# Determination of the isotropic strain yielding a specified width of the top valence band for RbBr (rock salt)

A width of the top valence band of 0.46 eV, within 0.01 eV, was sought for RbBr (rock salt) by varying the isotropic strain. All runs were performed with PBEsol in the unnamed code. Results can be obtained at -3, -2, -0.5, 0 and +3 %, and at no other settings.

A first run was made at 0 % and gave 0.37 eV.

As the value was too low and the direction of change was not yet known, a second run was made at +3 %. It gave 0.33 eV.

The last step went in the wrong direction, so the next run was made on the other side, at −0.5 %. It gave 0.38 eV.

The direction proved correct but the step too small, and a further run at −2 % gave 0.43 eV.

By a linear estimate, the target is reached at about −2.90 %. The run at the nearest setting, −3 %, yielded 0.46 eV.

As this falls within the tolerance, no further settings were examined.

A complete list of the runs, arranged in order of execution, is given in the following table.

```
strain (%)  top valence band width (eV)
0                                  0.37
3                                  0.33
−0.5                               0.38
−2                                 0.43
−3                                 0.46
```